To find the strain along a shortest lattice vector under uniaxial stress for which the minimum direct gap of ZrHfS4 (single layer) equals 2.273 eV within 0.005 eV, we run a series of HSE06@PBE calculations in GPAW 26.7.0. The crystal structures had been relaxed beforehand with PBE. Runs are only possible at the following settings: 0, +1.2, +2.4 and +3.6 %.

At 0 %, the starting point, the result is 2.235 eV.

Next came +1.2 %, which gave 2.273 eV. It was chosen because the first run, made at the outermost setting, had produced a value that was too low, leaving only the settings on one side. Since this lies within the tolerance, no further runs are needed.